# Finding the pressure at which ZrHf2O6 (Immm) reaches a target lattice parameter a

Calculations with PET-OMAD-S in UPET 0.3.1 are used to determine the pressure at which the lattice parameter a of ZrHf2O6 (Immm) equals 3.536 Å, within a tolerance of 0.002 Å. Runs are available at 0, 3, 6 and 9 GPa and at no other settings.

A first calculation is made at 0 GPa. The result is 3.563 Å. Because the current value is too high and pressure usually shortens the lattice parameters, the setting is moved accordingly. The run at 6 GPa gives 3.537 Å. Since this is within the tolerance, the search is complete.